Calculations with SevenNet-l3i5 in SevenNet 0.13.0 are used to search 11 crystals of space group Pm that contain selenium for one with a maximum zone-centre phonon frequency without LO shift of 191.4 cm⁻¹, within 10.0 cm⁻¹. Only one candidate is calculated at a time. The mean atomic mass of each candidate is already known and is listed below.

| candidate | mean atomic mass (u) |
|---|---|
| Zn3PbTe2Se2 | 102.1 |
| Zn2Cd2Se3S | 78.1 |
| Hg3PbTe2Se2 | 152.8 |
| Sr2TeSeO6 | 47.8 |
| ZnCd5Se5S | 87.9 |
| BaZnSeO | 74.4 |
| Cd3PbTe2Se2 | 119.7 |
| Cd4Ni2Te3Se3 | 98.9 |
| MgZn7Se8 | 69.6 |
| Cd4Fe2Te3Se3 | 98.4 |
| Zn2Hg2Se3S | 100.1 |

For crystals of space group Pm that contain selenium, earlier results indicate that the maximum zone-centre phonon frequency without LO shift is mostly lower where the mean atomic mass is higher. This trend is used in choosing the next candidate. The first candidate is BaZnSeO, and its maximum zone-centre phonon frequency without LO shift is found to be 529.9 cm⁻¹. This is too high, so a crystal with a higher mean atomic mass is taken next: Cd3PbTe2Se2, whose mean atomic mass is 119.7 u. It gives 163.8 cm⁻¹. The value lies below the target. A candidate with a lower mean atomic mass is therefore needed, and Zn3PbTe2Se2, with 102.1 u, is calculated, giving 196.4 cm⁻¹. This result is within the tolerance of the target, so the search among the crystals is complete.